## Crystals that contain sulfur: screening for a given minimum direct gap

Goal: find which of 11 crystals that contain sulfur comes to a minimum direct gap of 1.254 eV, within 0.030 eV. I ran MS2 in GPAW 26.7.0, one candidate after another. Before these calculations, the structures had been relaxed with PBE+D3(BJ). This table gives the mean atomic mass of each candidate, known before the search.

```
candidate  structure  mean atomic mass (u)
GaSBr           Pmmn                    61
WS2         P6_3/mmc                    83
Sn2SeS3           Cm                    69
WSeS            P3m1                    98
ZrHfSe2S2      P-3m1                    82
HfSeS           P2/m                    97
Mo2Te2SeS       P3m1                    93
HfS2       CdI2 type                    81
InSbTe2S         R3m                   105
MoSeS            R3m                    69
Mo2SeS3         P3m1                    61
```

In earlier results for crystals that contain sulfur, the minimum direct gap is mostly smaller when the mean atomic mass is higher. This trend guides the choice.

The first candidate is WS2, and its minimum direct gap comes out as 1.888 eV. Too high. I moved to InSbTe2S, whose mean atomic mass is higher at 105 u, and got 1.032 eV. The linear estimate from the last two points gives a mean atomic mass of about 99 u. Of the remaining crystals, WSeS comes closest at 98 u, with 1.224 eV. This crystal is the match, and the search is finished after three runs.